We calculate the minimum direct gap of 11 crystals that contain silver one by one with PBEsol in ABINIT 10.8.3 until one reaches 1.634 eV within 0.090 eV.

The following table collects the formation energy of the candidates from earlier calculations.

```
candidate      structure  formation energy (eV/atom)
KAgCl2                Cm                       -1.11
LiAgTe      half-Heusler                       -0.53
YAgO2           P6_3/mmc                       -2.31
GaAg2BiO4          P-3m1                       -0.86
Ag2HgI4              I-4                       -0.43
Cu2AgCl3           I-4m2                       -0.41
LiTaNbAgO6            R3                       -2.30
TaNbAg2O6            R-3                       -1.96
LuAgS2              R-3m                       -1.28
Cu3AgO2             R-3m                       -0.32
Al2CuAgSe4           I-4                       -0.58
```

Among crystals that contain silver, a higher formation energy mostly goes with a smaller minimum direct gap, according to earlier results. The search uses this to pick candidates.

1. First we calculate Al2CuAgSe4 and obtain 0.898 eV.
2. Too low. We therefore turn to KAgCl2, whose formation energy is lower at -1.11 eV/atom, and obtain 1.987 eV.
3. The linear estimate through the last two points is a formation energy of -0.94 eV/atom. The nearest candidate still open is GaAg2BiO4, with -0.86 eV/atom. The result is 1.611 eV.

The result identifies this crystal as the one sought, which completes the search.